Calculations with DSH in VASP are carried out at several values of the shear strain between [001] and [110] until the minimum direct gap of AlAs (zinc blende) lies within 0.01 eV of 2.79 eV. The crystal structures had previously been relaxed with r2SCAN. Results can be obtained at 0, +1.2, +2.4 and +3.6 % and at no other setting.

A first run at 0 % gives 3.00 eV. At the extreme setting used first, the value was too high. This leaves only the settings on one side to be tried. The run at +1.2 % gives 2.94 eV.

A straight line through the last two runs reaches the target at about +4.2 %. The nearest available setting, +3.6 %, gives 2.79 eV. The setting +3.6 % gives 2.79 eV, which meets the target. In all, three runs were needed.

Table of runs, in order of execution:

| strain (%) | minimum direct gap (eV) |
|---|---|
| 0 | 3.00 |
| 1.2 | 2.94 |
| 3.6 | 2.79 |